The question is at which biaxial strain in the (0001) plane the density of CdCl2 (R-3m) reaches 4.08 g/cm³, within 0.01 g/cm³. Calculations with r2SCAN+D3(BJ) in VASP 6.6.1 answer it. Runs are possible only at the following settings: -1.5, -0.75, 0, +0.75 and +1.5 %.

Run 1: +1.5 %. Result: 4.05 g/cm³. Status: the value is too low. Known relation: stretching a crystal usually lowers its density. Next setting: +0.75 %. Result: 4.08 g/cm³. This matches the target of 4.08 g/cm³ closely enough. The search ends.